## Finding a target band gap among crystals that contain germanium

Target: band gap equal to 0.488 eV within 0.090 eV, among 11 crystals that contain germanium. Method rVV10, code VASP 6.6.1, one candidate per run. Geometries come from an earlier relaxation with PBEsol. Candidates with their known mean atomic mass:

| candidate | mean atomic mass (u) |
|---|---|
| Ge3N4 (I-43d) | 39.13 |
| PdPtSiGe (Pm) | 100.55 |
| Mg2SiGeN4 (Pc) | 25.67 |
| ZrTiGe2O6 (Pmm2) | 38.03 |
| GeTe (rock salt) | 100.11 |
| GaGe (wurtzite) | 71.18 |
| TaGe2 (P6_222) | 108.74 |
| SiGe (wurtzite) | 50.36 |
| SiGe5C6 (P31m) | 38.61 |
| SiGeSn (Cm) | 73.14 |
| SiGe5N8 (Pm) | 35.95 |

Earlier results for crystals that contain germanium show that those with a higher mean atomic mass mostly have a smaller band gap. That guides the choice here.

I started with SiGe5N8. Result: 2.247 eV. Above target, so the next candidate has a higher mean atomic mass: SiGeSn at 73.14 u. It gives 0.000 eV. Linear estimate from the last two points: mean atomic mass about 65.06 u. Nearest candidate left: GaGe at 71.18 u. Result: 0.000 eV. Below target, so the next candidate has a lower mean atomic mass: SiGe at 50.36 u. It gives 0.438 eV. That is close enough to 0.488 eV to be within the tolerance, so this crystal is the one sought.